# GaAlN2 (P3m1): setting the mean nearest-neighbour distance by strain along [0001] under uniaxial stress

The task: find the strain along [0001] under uniaxial stress at which the mean nearest-neighbour distance of GaAlN2 (P3m1) comes to 1.9052 Å, within 0.0008 Å. The runs use PET-OMat-S+D3(BJ) in UPET. Each run must use one of the listed settings. These are -1, 0, +1 and +2 %.

At 0 %, the first run gives 1.9108 Å. We know that stretching a crystal usually moves its atoms apart. The current value is too high. This points to -1 % as the next setting. The result is 1.9052 Å. The result matches 1.9052 Å within the tolerance. We stop here.